The runs below search for the pressure that gives La2NiSnO6 (P4/mmm) a volume per atom of 12.055 Å³, allowing 0.040 Å³ either way. They were done with PBEsol in VASP. Calculations exist at 0, 3, 6, 9 and 12 GPa. Settings in between were not run.

The first run, at 0 GPa, gives 12.448 Å³. At this point the value is too high. The search continues on the side given by the fact that pressure lowers the volume per atom, which leads to 6 GPa and a result of 12.056 Å³. Since this falls within the tolerance, the search is complete.